Calculations with PBE in Quantum ESPRESSO are used to find the thickness of a film with (100) faces that brings the ionisation energy of SiO2 (rutile) to 8.88 eV, within 0.02 eV. Calculations are available only at the following settings: 4.2, 8.5, 12.7 and 16.9 Å.

Starting at 8.5 Å, the value comes out as 8.61 eV.

Since the value is too low and its trend unknown, a second run is made at 4.2 Å. It yields 8.88 eV. The target of 8.88 eV is thus met within the tolerance, and the search stops here.